This section seeks the pressure that brings the volume per atom of FeCoAgPb (F-43m) to 15.78 Å³ within 0.08 Å³, using a series of PBE calculations in VASP. The set of settings at which calculations were possible is limited to 0, 3, 6 and 12 GPa.

The first calculation, at 3 GPa, gives 16.22 Å³. At this stage the result is too high. It is known that pressure lowers the volume per atom, and the search therefore moves to 6 GPa. This setting gives 15.81 Å³. This value meets the target of 15.78 Å³ within the tolerance, so no further runs are required.